Target: a band gap of 2.58 eV for ZnBeS2 (R3m), within 0.02 eV, to be reached by adjusting the biaxial strain in the (0001) plane. Runs use PBEsol in Quantum ESPRESSO. Calculations are available at -1.6, -0.8, 0, +0.8 and +1.6 % and at no other settings.

First run at 0 % gives 2.68 eV. Too high, with no direction known from one run. Second run at +0.8 %: 2.76 eV. A straight line through the last two runs reaches the target at about -1.00 %. The nearest available setting is -0.8 %, which gives 2.58 eV. Close enough to 2.58 eV, and the search stops here.